The aim is to locate the biaxial strain in the (010) plane for which V2ZnO6 (C2/m) has a minimum direct gap of 2.08 eV, accurate to 0.01 eV, and VASP 6.6.1 calculations at the PBEsol level serve this purpose. Because runs can be performed only at -3, -1.5, 0, +1.5 and +3 %, the discussion that follows is confined to these settings.

Starting at 0 %, one obtains 2.19 eV.

The result exceeds the target, but one run alone does not reveal which way to move, so a further calculation at -3 % follows and gives 2.08 eV. As this result falls within the tolerance around the target of 2.08 eV, the search stopped at this point.